Among 11 crystals that contain iridium, the aim is to find one with a Debye temperature of 454.1 K, within 8.0 K, by calculating the Debye temperature with SevenNet-0 in SevenNet for one candidate after another. The table below summarises the volume per atom of the candidates, known from earlier calculations.

| candidate | structure | volume per atom (Å³) |
|---|---|---|
| Co5Ir | C2/m | 11.457 |
| Mn2NiIr | C2/m | 11.560 |
| Ta2IrRuO8 | Cmmm | 11.481 |
| MnCoNi5Ir | Pmmm | 11.511 |
| Ir3RuO8 | R-3 | 9.953 |
| ScIrSi3 | I4mm | 16.140 |
| LiCoIrSi | P3m1 | 11.560 |
| Ni3IrSi3Ge | Pm | 13.150 |
| KInIr | half-Heusler | 26.474 |
| Co2RhIr | R-3m | 12.603 |
| ThIr2 | cubic Laves | 19.135 |

The choice is guided by earlier results for crystals that contain iridium: in these, a larger volume per atom mostly comes with a lower Debye temperature.

For Ni3IrSi3Ge, the first candidate, the result is 298.3 K.

The value falls short, so the choice falls on a smaller volume per atom: Ir3RuO8 (9.953 Å³) yields 450.3 K.

Since this is within the tolerance of the target value, this crystal is the one that was looked for, found after two runs.